Here we want to know what biaxial strain in the (110) plane brings the minimum direct gap of KNaNbSbO6 (F-43m) to 1.79 eV, within a tolerance of 0.04 eV. Each step is a calculation with PBE using VASP. For this question, the allowed settings are -1.5, 0, +1.5 and +3 %. A run at any other setting is not possible.

Starting at 0 %, the result is 2.27 eV. Too high so far. One run is not enough to tell the direction, so the next calculation is at +1.5 %, giving 2.02 eV. A straight line through the last two runs reaches the target at about +2.9 %. The nearest available setting is +3 %, which gives 1.77 eV. Since this lies within the tolerance, no further runs are needed.